### Identifying crystals that contain boron with a target longitudinal speed of sound

The aim is to identify, from 10 crystals that contain boron, a crystal whose longitudinal speed of sound equals 7.5 km/s with a tolerance of 0.1 km/s. Candidates are calculated one after another with MACE-MPA-0 in MACE 0.3.16.

Each candidate is listed below together with its mean atomic mass, which is known beforehand.

<table>
<tr><th>candidate</th><th>mean atomic mass (u)</th></tr>
<tr><td>InB4Sb5 (R3m)</td><td>76.69</td></tr>
<tr><td>AlInB2O6 (R-3)</td><td>25.94</td></tr>
<tr><td>AlGa3InBP6 (P1)</td><td>45.64</td></tr>
<tr><td>B5Sb2AsP2 (R3m)</td><td>43.44</td></tr>
<tr><td>FeCoNi2B4 (Pm)</td><td>34.43</td></tr>
<tr><td>GaBSbP (P3m1)</td><td>58.32</td></tr>
<tr><td>InBP2 (P-4m2)</td><td>46.89</td></tr>
<tr><td>Ta3V3B8 (Cm)</td><td>55.87</td></tr>
<tr><td>HoB2 (P6/mmm)</td><td>62.18</td></tr>
<tr><td>BaScAlB2O7 (R3)</td><td>28.57</td></tr>
</table>

For crystals that contain boron, earlier data suggest that the longitudinal speed of sound is mostly lower where the mean atomic mass is higher, which is used to direct the search. The search starts with HoB2, yielding 6.5 km/s. Since the result lies below the target, the next candidate should have a lower mean atomic mass. The choice is AlGa3InBP6 (45.64 u), giving 5.9 km/s. With AlGa3InBP6, the result diverges from the target despite the rule of thumb, suggesting that factors other than the mean atomic mass also play a role. The search goes on. With the value too low, a lower mean atomic mass is sought, and AlInB2O6 (25.94 u) is selected. It returns 8.3 km/s. Joining the two most recent results with a straight line indicates a mean atomic mass of roughly 32.51 u. FeCoNi2B4, at 34.43 u, is the closest remaining choice and returns 7.5 km/s. This crystal thus satisfies the target, and the search ends after four runs in total.